### Exercise: the gap between filled and empty levels of TiO2 (I4_1/amd) as a function of the share of Ti replaced by Pd

Using the unnamed code and r2SCAN+rVV10+SOC, we search for the share of Ti replaced by Pd at which TiO2 (I4_1/amd) reaches a gap between filled and empty levels of 2.5 eV within 0.1 eV. Calculations are available only at the following settings: 0, 5.56, 10 and 25 %.

We begin at 5.56 % and obtain 2.0 eV. The value is too low, but one result does not show the direction. A second run at 10 % gives 1.9 eV. The value moved away from the target. Going to the other side, to 0 %, yields 2.5 eV. Here the result meets the target within the tolerance, and the search is complete after three runs.